Question: which of 15 crystals of two elements has a maximum zone-centre phonon frequency without LO shift of 742.5 cm⁻¹, within 50.0 cm⁻¹? The maximum zone-centre phonon frequency without LO shift is calculated with PBEsol in Quantum ESPRESSO, one candidate at a time. Earlier calculations already provide the volumes per atom of the candidates, shown here:

```
candidate   structure  volume per atom (Å³)
V3Mo            Fm-3m                  13.5
TiO2             Pbcn                  10.2
AlF3        ReO3 type                  11.8
YB6             Pm-3m                   9.7
HfO2           Pca2_1                  11.0
CuHg3      Cu3Au type                  19.1
MgF2         fluorite                  10.0
TiRh        CsCl type                  14.5
AlN          wurtzite                  10.5
MgSe         wurtzite                  26.1
AlH3             R-3c                   8.0
BeAu        CsCl type                  12.5
GaIr        CsCl type                  13.7
AlCo        CsCl type                  11.2
LaP         rock salt                  26.7
```

For crystals of two elements, earlier results suggest that the maximum zone-centre phonon frequency without LO shift is mostly lower where the volume per atom is larger, so the choice follows the volume per atom. AlF3 comes first. Its maximum zone-centre phonon frequency without LO shift is 654.3 cm⁻¹. Since the result falls short of the target, the next candidate is chosen with a smaller volume per atom. This is HfO2, with a volume per atom of 11.0 Å³, and its calculation yields 730.4 cm⁻¹. This crystal is the one the search was looking for.